Using PBEsol in GPAW, we looked for the pressure at which the lattice parameter a of CoNiSiGe (Pmmm) comes to 2.7757 Å, allowing a deviation of 0.0020 Å. The available runs are restricted to 0, 3, 6, 9 and 12 GPa, and intermediate settings were not computed.

We started at 3 GPa, which gives 2.8020 Å. Given that pressure usually shortens the lattice parameters, a value that is too high points toward 6 GPa, and the run there gave 2.7906 Å. A linear estimate from the last two runs points to about 9.9 GPa. We used 9 GPa, as near to this as possible, and found 2.7799 Å. Since the value moved toward the target without reaching it, we went on to 12 GPa, which yields 2.7700 Å. Since the target of 2.7757 Å lies between the results for 9 GPa and 12 GPa, which are neighbours among the available settings, and neither is within the tolerance, the search finds no suitable setting. The best is 9 GPa with 2.7799 Å. A straight line through both results meets the target near 10.3 GPa.

All of these runs are collected in the following table in the order in which they were carried out.

| pressure (GPa) | a (Å) |
|---|---|
| 3 | 2.8020 |
| 6 | 2.7906 |
| 9 | 2.7799 |
| 12 | 2.7700 |